The target is a substitution energy of 4.4 eV within 0.2 eV. Candidates are 14 bismuth-doped crystals, calculated successively with PBEsol in the unnamed code.

Each candidate's distance to the site's neighbours, taken from earlier calculations, is listed in the table.

\begin{tabular}{lrrr}
\hline
candidate & crystal structure & defect & mean distance to neighbours (Å) \\
\hline
Zr4HfN4 & I4/m & Bi-doped, cell of 36 atoms & 2.4597 \\
VSiC2 & P3m1 & Bi-doped, cell of 48 atoms & 2.3100 \\
WSi2 & I4/mmm & Bi-doped, cell of 48 atoms & 2.7358 \\
Au5Sn & R32 & Bi-doped, cell of 24 atoms & 3.0005 \\
FeCo & CsCl type & Bi-doped, cell of 32 atoms & 2.5645 \\
Zr3SiGe2N8 & Imm2 & Bi-doped, cell of 28 atoms & 2.3337 \\
Cu2HgSnTe4 & I-42m & Bi-doped, cell of 32 atoms & 2.9612 \\
FeNi3 & Cu3Au type & Bi-doped, cell of 32 atoms & 2.6156 \\
Si5Ge6Pb & P3m1 & Bi-doped, cell of 36 atoms & 2.8586 \\
Nb2C & CdI2 type & Bi-doped, cell of 27 atoms & 2.5433 \\
TaSi4C5 & P3m1 & Bi-doped, cell of 40 atoms & 2.3917 \\
Ni3Si & Cu3Au type & Bi-doped, cell of 32 atoms & 2.5848 \\
In & I4/mmm & Bi-doped, cell of 32 atoms & 3.3582 \\
UOs2Si2 & I4/mmm & Bi-doped, cell of 40 atoms & 2.6309 \\
\hline
\end{tabular}

For bismuth-doped crystals, earlier results link a larger distance to the site's neighbours mostly to a lower substitution energy. This guides the selection. Bi-doped Zr3SiGe2N8 is tried first, with a substitution energy of 6.8 eV. The result exceeds the target. Next is Bi-doped WSi2, with a larger distance to the site's neighbours of 2.7358 Å, which yields 4.4 eV. This crystal fulfils the requirement, and the search is complete after two runs.